## Finding a crystal with a given minimum direct gap among sheets that contain selenium

This section identifies which of 11 sheets that contain selenium has a minimum direct gap of 0.97 eV, within 0.04 eV. We calculated candidates one by one with rev-vdW-DF2 in VASP 6.6.1.

For each candidate, the mean nearest-neighbour distance is known from earlier calculations, as shown in the following table.

| candidate | form | mean nearest-neighbour distance (Å) |
|---|---|---|
| Ge2TeSe | 4 layers | 2.6847 |
| GeSnSe2S2 | 2 layers | 2.5359 |
| BiSbSe3 | 3 layers | 2.8811 |
| ZrSn2Se3S3 | 2 layers | 2.6125 |
| PtSnSe3S | single layer | 2.5090 |
| HfPt3Te4Se4 | single layer | 2.6093 |
| Pd2TeSe3 | single layer | 2.4730 |
| Ge2Sn2TeSe3 | single layer | 2.7064 |
| Ge5Sn3Se4S4 | single layer | 2.5321 |
| CdSnSeS | single layer | 2.6152 |
| Sn3Se5S | single layer | 2.6779 |

Earlier results for sheets that contain selenium show that those with a larger mean nearest-neighbour distance mostly have a smaller minimum direct gap. We used this to guide the choice. We began with Pd2TeSe3, which gives 1.38 eV. To lower the result, we chose HfPt3Te4Se4, whose mean nearest-neighbour distance is larger (2.6093 Å). This gives 0.52 eV. A straight line through the last two results puts the target at a mean nearest-neighbour distance of about 2.5380 Å. Of the remaining candidates, GeSnSe2S2 comes nearest (2.5359 Å). It gives 0.28 eV. With GeSnSe2S2, the value moved away from the target. The mean nearest-neighbour distance is therefore not all that matters, and we continued the search. To raise the result, we chose PtSnSe3S, whose mean nearest-neighbour distance is smaller (2.5090 Å). This gives 1.16 eV. The linear estimate for the mean nearest-neighbour distance is 2.5148 Å. Among those left, Ge5Sn3Se4S4 is closest, at 2.5321 Å. Its value is 0.97 eV. Its value matches 0.97 eV within the tolerance, so this crystal is the one we looked for.